Among 8 crystals of the NiAs type, we searched for one with a mean nearest-neighbour distance of 2.57 Å, within 0.01 Å, calculating one candidate at a time with VASP at the SOGGA level.

The mean atomic mass of each candidate, which was already known, is listed in the following table.

| candidate | mean atomic mass (u) |
|---|---|
| ZrSe | 85 |
| PtSn | 157 |
| IrPb | 200 |
| PdTe | 117 |
| PdSn | 113 |
| HfSe | 129 |
| NiSe | 69 |
| CoSn | 89 |

Earlier results for crystals of the NiAs type show that those with a higher mean atomic mass mostly have a larger mean nearest-neighbour distance. This guides the choice among the candidates.

The search starts with PtSn, which yields a mean nearest-neighbour distance of 2.72 Å. With the result above the target, we turned to ZrSe, whose mean atomic mass of 85 u is lower, and found 2.72 Å. Being too high, this led us to a candidate with a lower mean atomic mass, namely NiSe (69 u), for which the calculation gives 2.45 Å. The search therefore concludes without finding a suitable crystal. According to the guiding rule and the values obtained so far, the mean atomic mass of the wanted crystal should lie between 69 u and 85 u, but every untried candidate lies outside this window. The nearest value, 2.45 Å, was found for NiSe.